Finding a wanted longitudinal speed of sound among crystals that contain europium

I used PET-OMat-S in UPET 0.3.1 to find which of 12 crystals that contain europium reaches a longitudinal speed of sound of 3.701 km/s. The tolerance was 0.100 km/s, and each run covered one candidate.

The volume per atom of every candidate is already known from earlier calculations. I have listed them below.

| candidate | structure | volume per atom (Å³) |
|---|---|---|
| KEuZn5Pd5 | Cmm2 | 18.750 |
| EuSnN2 | P3m1 | 18.474 |
| Eu2AlPd2 | Fdd2 | 23.296 |
| LaEuP2O8 | I-4m2 | 13.722 |
| Ba2EuSi6 | P-3m1 | 23.991 |
| Eu2MnCrSb4 | Imm2 | 26.306 |
| EuPd2Ge2 | P4/nmm | 19.654 |
| LaEuV2O8 | I-4m2 | 15.213 |
| LaEuVPO8 | I-4m2 | 14.598 |
| SrEuMg4Sb4 | P2/m | 30.311 |
| EuPbTe2 | R-3m | 35.798 |
| KEuCu5Pd5 | Cmm2 | 17.447 |

Earlier results for crystals that contain europium show that those with a larger volume per atom mostly have a lower longitudinal speed of sound. I used that to choose among the candidates.

I started with KEuZn5Pd5, which gives 4.033 km/s. The result is above the target. I moved to a crystal with a larger volume per atom, EuPd2Ge2 with 19.654 Å³. It comes out at 3.748 km/s. That settles it, after two runs in total.